Runs with SevenNet-l3i5 in SevenNet 0.13.0 are used to pin down the pressure at which the lattice parameter a of ZnPtO3 (Cmcm) equals 3.053 Å, to within 0.002 Å. The set-up allows 0, 2, 4 and 6 GPa only, so any answer has to come from one of these.

At 0 GPa the calculation returns 3.082 Å.

4 GPa was chosen next because pressure usually shortens the lattice parameters and the last value was too high. It comes out at 3.052 Å.

That is within the tolerance of the target, so the search stops here after two runs.

Between the runs, an interpolation puts the exact value of 3.053 Å at about 3.87 GPa.